Calculations with PBE in VASP 6.6.1 determine the strain along [110] under uniaxial stress at which the density of Fe7Ni (Im-3m) comes to 8.055 g/cm³, within 0.010 g/cm³. The choice of setting is restricted to -3, -1.5, 0, +1.5 and +3 %.

First run: 0 %, with 8.077 g/cm³.
The value so far is too high. Since stretching a crystal usually lowers its density, the next setting is +3 %, which gives 7.954 g/cm³.
The results at 0 % and +3 % bracket the target. A run at +1.5 %, between them, gives 8.018 g/cm³.
Between the neighbouring settings 0 % and +1.5 %, the results pass the target 8.055 g/cm³ without either coming within the tolerance. Setting 0 % comes closest, with 8.077 g/cm³. By linear interpolation the target would be reached at about +0.6 %.

The table lists every run above in the order in which it was made.

```
strain (%),density (g/cm³)
0,8.077
3,7.954
1.5,8.018
```